**Screening films that contain silicon by work function**

Question: which of 9 films that contain silicon has a work function of 4.391 eV, within 0.070 eV? We calculate the work function one candidate at a time, using PBEsol in VASP. For each candidate, the mean nearest-neighbour distance is known from earlier calculations. The table lists these values.

| candidate | crystal structure | film | mean nearest-neighbour distance (Å) |
|---|---|---|---|
| CaSi(001) | Cmcm | 13.5 Å | 2.73 |
| ZrCoNiSi2(100) | I-4m2 | 7.4 Å | 2.31 |
| LaSi(001) | Pnma | 12.0 Å | 2.76 |
| CoNi2RuSi8(100) | – | 8 Å, Ru at the surface | 2.30 |
| Pd2SiGe(100) | P2_1 | 9.8 Å | 2.47 |
| WSi2(101) | I4/mmm | 11.9 Å | 2.56 |
| Ni2Si(010) | Pnma | 3.7 Å | 2.34 |
| YRh2Si2(100) | I4/mmm | 4.0 Å | 2.43 |
| TaAlSi(001) | – | 8 Å, Al at the surface | 2.67 |

The choice is guided by earlier results for films that contain silicon. They show that a larger mean nearest-neighbour distance mostly comes with a smaller work function. For TaAlSi(001), the first candidate, we get 3.223 eV. Below target. The next choice is YRh2Si2(100), with a smaller mean nearest-neighbour distance of 2.43 Å. Its result is 4.370 eV. This crystal matches the target within the tolerance. The search is done.